Question: what share of In replaced by Ga gives InAs (zinc blende) a bulk modulus of 50.87 GPa, within 0.40 GPa? The runs below use PET-OMat-S as implemented in UPET 0.3.1. The settings I can compute are limited to 0, 25, 50, 75 and 100 %.

At 75 %, the result is 57.15 GPa. That is too high, and one run does not show which way to go, so I try 25 %. It gives 50.78 GPa. This run, at 25 % with 50.78 GPa, meets the target. I stop here after two runs. I estimate by interpolation that exactly 50.87 GPa corresponds to about 25.7 %.